Using VASP with PBEsol, we search for the biaxial strain in the (100) plane at which the minimum optical phonon frequency of WSi2 (I4/mmm) equals 267.7 cm⁻¹ to within 0.4 cm⁻¹. For this question, results are available only for -1.5, -1, -0.5 and 0 %.

The first run, at −0.5 %, gives 265.2 cm⁻¹. That lies below the target. To see which direction helps, we add a run at −1 %, and obtain 267.9 cm⁻¹. This is within the tolerance, so the search ends here.